# Targeting a specified volume per atom in TaNb5N6 (C2/m) through control of biaxial strain in the (001) plane

The aim is to find the biaxial strain in the (001) plane at which the volume per atom of TaNb5N6 (C2/m) reaches 10.51 Å³, within 0.03 Å³. This is determined by a series of PET-MAD-S 1.6 calculations in UPET. Within this study, a crystal can be evaluated at -2, -1, 0, +1 and +2 % only.

Starting at 0 %, one obtains 10.81 Å³. So far the value is too high. It is known that stretching a crystal usually gives it more volume. The search therefore moves to −1 %, and the result is 10.66 Å³. A linear estimate from the last two runs places the target near −2.0 %. The closest setting available is −2 %, which yields 10.52 Å³. This value satisfies the tolerance, and the search therefore ends.